We want to know at which biaxial strain in the (001) plane the volume per atom of GaInP2 (P-4m2) comes to 22.59 Å³, allowing a deviation of 0.02 Å³. Calculations with LDA in GPAW give the answer. The set of allowed settings is limited to 0, +0.8, +1.6 and +2.4 %.

The first run, at 0 %, gives 22.25 Å³.

To correct a value that is too low, we use the fact that stretching a crystal usually gives it more volume. This leads to +1.6 %, and the run gives 22.59 Å³.

This is within the tolerance, so the search ends after two runs.